We search 11 crystals of three elements for a minimum direct gap of 4.0 eV within 0.2 eV, running r2SCAN0+D4 in the unnamed plane-wave code for one candidate after another. Structure relaxation was done earlier, with PBE.

Known values of the mean atomic mass for the candidates:

```
candidate  structure  mean atomic mass (u)
Mg3SeS2         P3m1                  36.0
Ga5As2P3         R3m                  59.1
Li2ClF          P3m1                  17.1
Al4Bi2O9        Pbam                  44.7
Zn3SeS2         P3m1                  56.5
Hg3SeS2         P3m1                 124.1
In2SbP         P-4m2                  95.6
In2AsP         P-4m2                  83.9
In5As2P3         R3m                  81.7
Cd3SeS2         P3m1                  80.1
ZnCd3O4         C2/m                  58.3
```

For crystals of three elements, earlier results link a higher mean atomic mass to a smaller minimum direct gap in most cases. This trend guides which candidate is tried next. For In2AsP, the first candidate, the calculated minimum direct gap is 1.5 eV. Below the target, so the search turns to a lower mean atomic mass. Al4Bi2O9, at 44.7 u, yields 5.1 eV. The last two results, on a straight line, reach the target at a mean atomic mass of about 56.7 u. We take Zn3SeS2 (56.5 u), the nearest remaining, and get 3.4 eV. The search ends here without a match. The results so far and the search rule put the wanted crystal at a mean atomic mass between 44.7 u and 56.5 u, but none of the untried candidates falls in that range. The closest result was that of Zn3SeS2, at 3.4 eV.